We sought the thickness of a film with (11-20) faces at which the electron affinity of MgZnSeS (R3m) reaches 3.086 eV, within 0.009 eV, using r2SCAN calculations in VASP. All calculations were carried out on structures that had been relaxed beforehand using PBEsol. Runs can be carried out only at 4, 6, 8 and 10 Å, with no intermediate settings.

A first calculation at 6 Å gives a value of 3.116 eV.

The result lies above the target. Because the direction of change is not yet known, a second run at 10 Å was performed, which gives 3.269 eV.

The direction proved wrong, so we continued at 4 Å, on the opposite side, where the result is 3.091 eV.

The result lies close enough to 3.086 eV to fall within the tolerance, and no further runs are needed.

For completeness, every run discussed in this section is collected in the following table in chronological order.

| thickness (Å) | electron affinity (eV) |
|---|---|
| 6 | 3.116 |
| 10 | 3.269 |
| 4 | 3.091 |